Goal: the strain along [001] under uniaxial stress at which the volume per atom of PtMo (Pmma) reaches 14.98 Å³, within 0.01 Å³. Calculations with HSE06 in the unnamed code answer this. Only the settings -1, -0.5, 0, +0.5 and +1 % are available for runs.

The first run, at -1 %, gives 14.82 Å³. So far the result is too low, and stretching a crystal usually gives it more volume. The search therefore moves to 0 %, giving 14.90 Å³.

A straight line through the last two runs reaches the target at about +1.00 %. The nearest available setting, +1 %, gives 14.98 Å³. That lies within tolerance of the target of 14.98 Å³. The search ends after three runs.